For WMoSe4 (single layer), the question is which biaxial strain in its plane gives a band gap of 0.96 eV, with a tolerance of 0.03 eV. The runs use LDA in PySCF. Structural relaxation was done beforehand with PBE, a different method from that of the calculations themselves. Calculations are available only at 0, +1, +2 and +4 %.

The search begins at +1 %, which gives 1.41 eV.

Too high so far. A second run at 0 % is needed to see which way to go, and it gives 1.49 eV.

The last step led away from the target, so +2 %, on the opposite side, comes next. It gives 1.32 eV.

The direction was right, but the step was too short. A run at +4 %, further along, gives 0.97 eV.

Since the value is now within the tolerance, no further runs are needed. The search took four runs in all.